**Selecting a crystal from films with (010) faces by its density of states near the Fermi level**

This section asks which of 14 films with (010) faces reaches a density of states near the Fermi level of 0.45 states/eV per atom, to within 0.03 states/eV per atom. Candidates are calculated one by one with PBEsol in GPAW 26.7.0. The mean nearest-neighbour distance of each candidate is known from earlier calculations. The following table lists these values.

```
candidate        crystal structure                    film  mean nearest-neighbour distance (Å)
Si5C3(010)                      Cm                   4.8 Å                                 1.80
InCoAuBi(010)               Pmn2_1                   7.1 Å                                 2.62
PtGe2(010)                    Pnnm                  15.5 Å                                 2.48
TiNbSi2(010)                  Cmmm                   9.0 Å                                 2.57
Hf4ZnSn(010)                  C2/m                   3.6 Å                                 2.81
Si2GeSnC2(010)                  Cm                   5.1 Å                                 1.99
TaNbAsP(010)                  Imm2                  10.2 Å                                 2.51
WMo2(010)                     Cmmm                  20.0 Å                                 2.68
Si2Ge2SnC(010)                Imm2                   5.8 Å                                 2.23
InSn(010)                     C2/m                  10.1 Å                                 3.16
ZrHfC2(010)                   Pmmn                   4.6 Å                                 2.20
NbMo(010)                     Cmmm                  18.2 Å                                 2.73
TiAl5AgW2(010)                Fmm2                  20.2 Å                                 2.62
ZrTa2W3Si3(010)                  –  9 Å, Zr at the surface                                 2.54
```

For films with (010) faces, earlier results link mean nearest-neighbour distance and density of states near the Fermi level. Those with a larger mean nearest-neighbour distance mostly have a higher density of states near the Fermi level. This relation guides the choice.

The first calculation is for TiNbSi2(010). It yields a density of states near the Fermi level of 0.69 states/eV per atom.

Since the result is too high, Si2Ge2SnC(010) is chosen next for its smaller mean nearest-neighbour distance of 2.23 Å. It yields 0.35 states/eV per atom.

A result that is too low calls for a larger mean nearest-neighbour distance. The candidate PtGe2(010) has 2.48 Å. It yields 0.44 states/eV per atom.

The target was 0.45 states/eV per atom, and this result lies within the tolerance. This crystal is therefore the one that was sought.